This search looked for the share of N replaced by C at which ZrN (rock salt) had a density of 6.86 g/cm³, within 0.03 g/cm³. All runs used PBE in Quantum ESPRESSO. Runs could be carried out only at 0, 25, 50, 75 and 100 %.

The search began with a run at 25 % and a result of 7.05 g/cm³. This came out too high, but one run alone did not show the direction, so a second run followed at 75 %, giving 6.72 g/cm³.

The last two runs, joined by a straight line, pointed to about 54 %. The next run was therefore made at 50 %, the nearest available setting, and gave 6.88 g/cm³. This was within the tolerance, and the search ended there.